At which strain along [100] under uniaxial stress does the mean nearest-neighbour distance of W3MoO12 (Pmmm) reach 1.9304 Å, within 0.0006 Å? Calculations with CHGNet 0.3.0 in the chgnet package answer this. Runs are available only at -1, -0.5, 0, +0.5 and +1 %.

At 0 %, the starting value is 1.9284 Å. Because stretching a crystal usually moves its atoms apart, a result that is too low points to +1 %. That run gives 1.9323 Å. From a straight line through the last two runs, the estimate is +0.51 %. The run at +0.5 %, nearest to it, gives 1.9304 Å. This lies close enough to the target of 1.9304 Å, and the search is complete after three runs.